## GaInN2 (R-3m): setting the density by pressure

Target: a density of 7.99 g/cm³ for GaInN2 (R-3m), within 0.03 g/cm³. The setting varied is pressure, and each run uses MACE-MPA-0 in MACE. The available settings are limited to 0, 4, 8 and 16 GPa.

Starting at 0 GPa gives 7.81 g/cm³.

4 GPa is chosen next because the value is too low and pressure raises the density. It gives 7.97 g/cm³. This is within the tolerance, so the search ends.